# Search for a target mean nearest-neighbour distance among crystals of the NiAs type

We search 14 crystals of the NiAs type for a mean nearest-neighbour distance of 2.088 Å, allowing a tolerance of 0.040 Å. Each candidate is treated individually with VASP at the LDA level.

Known values of mean atomic mass for the candidates are given below.

| candidate | mean atomic mass (u) |
|---|---|
| InI | 120.86 |
| TiO | 31.93 |
| FeSi | 41.97 |
| RuSi | 64.58 |
| CoSb | 90.35 |
| MnBi | 131.96 |
| CoP | 44.95 |
| HfSe | 128.73 |
| BaS | 84.70 |
| RhSn | 110.81 |
| AuSn | 157.84 |
| AgPt | 151.48 |
| CoBi | 133.96 |
| CoAs | 66.93 |

The choice of the next candidate is informed by earlier results for crystals of the NiAs type, in which the mean nearest-neighbour distance tends to be larger where the mean atomic mass is higher.

The first candidate is HfSe, with a calculated mean nearest-neighbour distance of 2.681 Å. With the result too high, RuSi is selected for its lower mean atomic mass (64.58 u). Its calculated value is 2.405 Å. The result being too high, the search proceeds to TiO, whose mean atomic mass of 31.93 u is lower. It returns 2.105 Å. Accordingly, this is the crystal in question, and the search ends here.